Crystals of space group Pmm2 screened by Young's modulus

Which of 8 crystals of space group Pmm2 has a Young's modulus of 77 GPa, within 8 GPa? We calculate the Young's modulus with PET-OMat-S in UPET 0.3.1, one candidate at a time. Here is the volume per atom of each candidate, as found in earlier calculations.

```
candidate     volume per atom (Å³)
Nb4Al6Ag3Si3                16.263
MnCoNi3Pt3                  13.054
Co4NiCu5Pt2                 12.202
NiW                         13.496
Fe2PdPt                     13.898
Ta2NbCrP4                   15.188
CoNiPtRu                    12.751
In2Au2SbAs2P                27.338
```

Among crystals of space group Pmm2, a larger volume per atom mostly goes with a lower Young's modulus, according to earlier results. That helps us pick the next candidate.

1. The first candidate is CoNiPtRu. Its Young's modulus comes out as 277 GPa.
2. Too high. The next candidate should have a larger volume per atom. We choose Nb4Al6Ag3Si3, whose volume per atom is 16.263 Å³, and get 173 GPa.
3. That is too high. So next we pick a crystal with a larger volume per atom: In2Au2SbAs2P, at 27.338 Å³. It gives 17 GPa.

After three runs, the search stops here without a match. The results so far, read together with the rule that guided the search, put the wanted volume per atom between 16.263 Å³ and 27.338 Å³. None of the untried candidates falls in that range. The closest result was for In2Au2SbAs2P, at 17 GPa.